The task is to find, among 8 crystals of space group I2_12_12_1, a crystal whose band gap is 1.173 eV, within 0.030 eV. Each candidate is calculated in turn with WC as implemented in FLEUR. The crystal structures had been relaxed with r2SCAN before these calculations.

The following table gives the mean atomic mass, which is known for all candidates.

```
candidate,mean atomic mass (u)
LiGaSeS,47
SiGe,50
CdAsP,73
MgSiAsP,40
AlAgTeSe,85
GaAgSeS,72
ZnSiAsP,50
InCuSeS,72
```

In crystals of space group I2_12_12_1, as earlier results show, those with a higher mean atomic mass mostly have a smaller band gap. The search is directed accordingly.

The search begins with CdAsP. Its band gap is 0.399 eV. Since the result is too low, the next candidate should have a lower mean atomic mass. We choose SiGe, with 50 u, and obtain 0.339 eV. The result for SiGe moved away from the target, against the rule of thumb, so the mean atomic mass is not all that counts. The search continues. With the result below the target, we continue with MgSiAsP, whose mean atomic mass is lower at 40 u. It gives 1.156 eV. The search thus ends with this crystal, which meets the target within the tolerance.